The aim is to find the biaxial strain in the (100) plane at which SiGe2SnO8 (Imm2) has a volume per atom of 10.194 Å³, to within 0.030 Å³. Each trial setting is calculated with PBEsol using GPAW 26.7.0. Runs are available at -1.5, 0, +1.5 and +3 % and at no other settings.

The first run, at 0 %, gives 9.742 Å³.

The value obtained so far is too low. Since stretching a crystal usually gives it more volume, the next run uses +1.5 %, which gives 9.973 Å³.

From the last two results, a linear estimate places the target at roughly +2.9 %. The run at +3 %, the nearest available setting, yields 10.208 Å³.

The result is close enough to the target of 10.194 Å³, and no further runs are needed.